**A search among crystals that contain silicon for a crystal with a given formation energy**

The question is which of 8 crystals that contain silicon has a formation energy of -0.976 eV/atom, within 0.100 eV/atom. We calculate the formation energy for one candidate at a time, with r2SCAN in VASP.

Previous calculations provide the volume per atom of all candidates, and we summarise them in the table that follows.

| candidate | structure | volume per atom (Å³) |
|---|---|---|
| Si7GeSn2C2 | Cm | 18.4 |
| Ti2TaSi6 | C222 | 14.1 |
| ZrTiSi2 | Cmmm | 16.3 |
| LaYSi2O7 | C2 | 13.7 |
| BeSiAs2 | I-42d | 19.0 |
| LuTaSiGeO8 | I-4m2 | 11.3 |
| Nb3Co3Si2GeSn | Pm | 15.5 |
| Zr3Si6Ge3N16 | P1 | 12.4 |

For crystals that contain silicon, earlier results indicate that the formation energy is mostly higher when the volume per atom is larger. The next candidate is chosen with this in mind.

1. We start with Ti2TaSi6 and obtain a formation energy of -0.503 eV/atom.
2. The result is above the target. We therefore choose a candidate with a smaller volume per atom, namely Zr3Si6Ge3N16 (12.4 Å³), and obtain -1.030 eV/atom.

The search is complete: this is the crystal we were after, found after two runs.